## Screening crystals that contain tin for a target bulk modulus

This search looks for a crystal with a bulk modulus of 175.3 GPa, within 5.0 GPa, among 12 crystals that contain tin. Each candidate in turn gets a SevenNet-l3i5 calculation in SevenNet. For each candidate, earlier calculations supply the mean nearest-neighbour distance, shown in the table that follows.

```
candidate            mean nearest-neighbour distance (Å)
CdAuSn2 (P-6m2)                                    2.882
SnSiO3 (P2/c)                                      1.756
Si2SnC3 (Cmc2_1)                                   1.948
MgZn2CdSn2O8 (C2/m)                                2.049
Si5Sn (P3m1)                                       2.416
Ca9GeSn2O3 (P-3m1)                                 2.604
LiAlSn2O6 (R3)                                     1.988
HfZn4SnO8 (P2/m)                                   1.984
CoSnO3 (R32)                                       2.073
Sr2CaSn3O9 (P4/mmm)                                2.213
Si6GeSnO16 (Immm)                                  1.801
SiGeSn2 (P3m1)                                     2.598
```

The search draws on earlier results for crystals that contain tin, which show that a larger mean nearest-neighbour distance mostly comes with a lower bulk modulus.

The first candidate is MgZn2CdSn2O8, with a bulk modulus of 135.2 GPa. To bring the result up toward the target, we choose a smaller mean nearest-neighbour distance: Si6GeSnO16 with 1.801 Å, giving 252.9 GPa. A straight line through the last two results puts the target at a mean nearest-neighbour distance of about 1.965 Å. Of the remaining candidates, Si2SnC3 comes nearest (1.948 Å) and gives 175.1 GPa. This meets the target of 175.3 GPa, and the search stops after three runs.